Using Tersoff in LAMMPS, I search for the biaxial strain in the (10-10) plane that gives SiC (P6_3mc) a mean nearest-neighbour distance of 1.896 Å, with a tolerance of 0.001 Å. Calculations can be run at -1, 0, +1 and +2 %, but not at values in between or beyond these.

I start at 0 %, which gives 1.888 Å. So far the result has been too low. Stretching a crystal usually moves its atoms apart, which is why I chose +2 % for the next run. The result was 1.896 Å. With that, the target is met and no further runs are needed.